## The strain normal to the plane of Si3GeO8 (Immm) as a function of biaxial strain in the (001) plane

At which biaxial strain in the (001) plane does the strain normal to the plane of Si3GeO8 (Immm) come to -0.173 %, within 0.040 %? We answer this with PET-MAD-S 1.6 calculations in UPET. Calculations are available only at -1.5, -0.75, +0.75 and +1.5 %.

At -0.75 %, the first calculation yields 0.217 %.

It is known that a crystal that is stretched in a plane usually gets thinner across it. As the result was too high, the search moved to +0.75 % and obtained -0.201 %.

This result lies within the tolerance, which ends the search after two runs.